The question was what biaxial strain in the (010) plane brings the mean nearest-neighbour distance of Cr2MoSi6 (C222) to 2.427 Å, give or take 0.001 Å. I searched for the answer with MACE-MPA-0+D3(BJ) in MACE. I can't choose the setting freely. The runs can be done at -0.5, 0, +0.5 and +1 % and at no other values.

My first run, at 0 %, gave 2.436 Å.

The value so far was too high. Since stretching a crystal usually moves its atoms apart, I knew which side to go to, and the next run at −0.5 % gave 2.427 Å. This is close enough to 2.427 Å, and the search ended with that run.